We want the pressure at which ZnTe (zinc blende) has a band gap of 1.49 eV, with a tolerance of 0.02 eV. Each run is a PBEsol calculation in Elk. Runs can be done at 0, 1.5, 3 and 4.5 GPa, and at no other setting.

The first setting tried is 1.5 GPa, which gives 1.36 eV.

The result is too low, and one point does not give a direction. A second run at 3 GPa gives 1.48 eV. This result is within the tolerance, and the search ends after two runs.